Among 11 crystals that contain ruthenium, we look for one with a maximum zone-centre phonon frequency without LO shift of 308 cm⁻¹ within 10 cm⁻¹, calculating the maximum zone-centre phonon frequency without LO shift with MACE-MPA-0 in MACE for one candidate at a time.

The following table shows the bulk modulus of each candidate, taken from earlier calculations.

```
candidate,bulk modulus (GPa)
Ti3Nb2Ru5 (P2/m),215.0
GaRu2P (P2_1),166.0
Al3NiIrRu (P3m1),208.1
Mn3RuO8 (Pm),88.7
TiCo3Ru3Mo (P-4m2),227.0
ScRu2BiO6 (R3),171.5
Co3Ag2Ru (P3m1),154.8
Co2PtRu2Si10 (R3m),161.7
TiRu (CsCl type),231.8
TiTaNbRu3 (P4mm),202.5
Sr2HfRuO6 (C2/m),156.9
```

Earlier results establish a rule that holds for crystals that contain ruthenium: as the bulk modulus rises, the maximum zone-centre phonon frequency without LO shift mostly falls. This rule steers the search.

We calculate TiCo3Ru3Mo first and obtain 229 cm⁻¹. This is too low, so we turn to a crystal with a lower bulk modulus: Al3NiIrRu, with 208.1 GPa, which gives 323 cm⁻¹. A linear estimate from the last two results places the target near a bulk modulus of 211.1 GPa. The nearest remaining candidate is Ti3Nb2Ru5 (215.0 GPa), which yields 297 cm⁻¹. None of the untried candidates has a bulk modulus between 208.1 GPa and 215.0 GPa, the range in which the results so far and the search rule place the wanted crystal. The search therefore ends after three runs without finding it. The closest value belongs to Ti3Nb2Ru5, at 297 cm⁻¹.